This memo reports a search for the pressure at which Sr2HfSnO6 (P4/mmm) has a mean nearest-neighbour distance of 2.192 Å, to within 0.003 Å. All runs use PBE in GPAW. Runs are available only at 0, 4, 8 and 16 GPa.

First, at 0 GPa: 2.224 Å. Current result: too high. It is known that pressure usually brings the atoms closer together. That points to 8 GPa, which gives 2.190 Å. Since this is within tolerance, the search ends after two runs.